Among 10 crystals of space group Pm, we look for one with a mean nearest-neighbour distance of 1.976 Å, within 0.020 Å. Each candidate is calculated in turn, using PBEsol in VASP.

The candidates and their known mean atomic masses are as follows.

```
candidate,mean atomic mass (u)
Mg2Zn4GaIn3O12,41.7
Ga2In2SbAs2P,84.0
HfTiWMoO8,52.8
CoPd3Si4,61.3
LaLu2YO6,67.4
CoPd2PtSi4,72.4
ZnCd2HgTe4,125.1
Zn4CdHgS6,63.9
Al3SbAs3P,57.3
Al2Ga2SbAsP2,56.5
```

For crystals of space group Pm, previous results suggest that the mean nearest-neighbour distance is mostly larger where the mean atomic mass is higher. The choice is guided by this.

The first candidate is CoPd3Si4, with a mean nearest-neighbour distance of 2.353 Å.

The result lies above the target. We therefore move to Mg2Zn4GaIn3O12, with a lower mean atomic mass of 41.7 u, and obtain 1.986 Å.

This is the crystal we were looking for, and the search ends here.